A search among crystals of space group Fm-3m for a wanted Young's modulus

The task is to find, among 10 crystals of space group Fm-3m, one whose Young's modulus equals 265.2 GPa within 8.0 GPa. Calculations with MACE-MPA-0 in MACE are done one candidate at a time.

The table below gives the mean nearest-neighbour distance of each candidate, taken from earlier calculations.

```
candidate  mean nearest-neighbour distance (Å)
Ba2TiNbO6                                2.210
Ba2HfNbO6                                2.258
Li6MnCl8                                 2.566
LuScAl2O6                                1.974
Ca2AlRuO6                                2.052
La2ScGaO6                                2.132
Mg2Sc6N                                  2.457
BaSrPb2O6                                2.339
Ca6SnPbO2                                2.647
Sr2NbAgO6                                2.194
```

Among crystals of space group Fm-3m, a larger mean nearest-neighbour distance mostly goes with a lower Young's modulus. We use this to guide the search. We begin with BaSrPb2O6. The result is 139.6 GPa. The result lies below the target. We therefore turn to a crystal with a smaller mean nearest-neighbour distance: Ca2AlRuO6, at 2.052 Å. Its value is 198.0 GPa. The value is too low. A smaller mean nearest-neighbour distance is called for, so LuScAl2O6 comes next (1.974 Å). The result is 335.6 GPa. This search closes without a result after three runs. Its guiding rule and the values found so far point to a mean nearest-neighbour distance above 1.974 Å and below 2.052 Å. No candidate left untried lies in that window. The best approach was 198.0 GPa, for Ca2AlRuO6.